The formation energy is calculated with MACE-MPA-0 in MACE 0.3.16 for one candidate at a time, until one of 14 crystals that contain cadmium gives -0.874 eV/atom within 0.080 eV/atom. From previous calculations, the mean nearest-neighbour distance is available for each candidate. These values are given below.

```
candidate                  mean nearest-neighbour distance (Å)
MgCdSe2 (P3m1)                                           2.631
CdHgIr2O6 (Amm2)                                         2.095
MgCd2Se3 (I-4m2)                                         2.648
SrCdSn2O6 (R3)                                           2.139
Cd5PbTe5Se (P3m1)                                        2.861
Zn4CdCoAu2 (R-3m)                                        2.603
ZnCd3Se2S2 (P3m1)                                        2.554
Cd7Sb (P4/mmm)                                           3.180
Zn5CdSe3S3 (P3m1)                                        2.426
MgZn2CdO4 (Amm2)                                         2.016
CdPbO3 (cubic perovskite)                                2.271
Zn3CdHg2Se3S3 (Cm)                                       2.489
ZnCdO2 (P-4m2)                                           2.068
Ca10ZnCdO12 (C2/m)                                       2.362
```

Earlier results for crystals that contain cadmium show that those with a larger mean nearest-neighbour distance mostly have a higher formation energy. This is used to guide the choice of candidates.

First, SrCdSn2O6 is calculated. Its formation energy is -1.981 eV/atom. The result is too low. MgCdSe2, whose mean nearest-neighbour distance is larger at 2.631 Å, follows and gives -0.947 eV/atom. With two runs made in total, this crystal is identified as the one sought.